Search among elemental crystals for a specified density of states near the Fermi level

This entry records the search for a crystal, among 16 elemental crystals, with a density of states near the Fermi level of 1.19 states/eV per atom, within 0.04 states/eV per atom. The density of states near the Fermi level is calculated with PBEsol in the unnamed code, one candidate at a time. For each candidate, the volume per atom is available from earlier work and appears in the table below.

```
candidate  structure  volume per atom (Å³)
In              Cmcm                25.768
Pt              R-3m                15.097
Ag               fcc                16.639
Ru               hcp                13.318
Nb              Cccm                17.946
Ir               fcc                14.047
Ir               hcp                14.117
Ir          P4_2/mnm                14.271
Sn          P6_3/mmc                34.888
Mo              Cccm                15.698
Co               fcc                10.412
Ti               hcp                16.727
Al               bcc                16.547
In               hcp                25.768
Ge           diamond                22.855
Sn           diamond                34.977
```

Among elemental crystals, earlier results indicate that a larger volume per atom mostly goes with a lower density of states near the Fermi level. The choice of candidates follows this trend.

The search begins with Sn (diamond), for which the calculated density of states near the Fermi level is 0.07 states/eV per atom. Too low. The search turns to Ti, whose volume per atom of 16.727 Å³ is smaller, and finds 1.13 states/eV per atom. A straight line through the last two results puts the target at a volume per atom of about 15.694 Å³. Among the remaining candidates, Mo comes nearest, with 15.698 Å³, and it gives 1.08 states/eV per atom. For Mo the value moved in the wrong direction. This indicates that the volume per atom does not fully determine the result, and the search goes on. With the value too low, Ir (hcp) is chosen next for its smaller volume per atom of 14.117 Å³. The calculation returns 1.17 states/eV per atom. The deviation from the target is within the tolerance, which identifies this crystal as the one sought.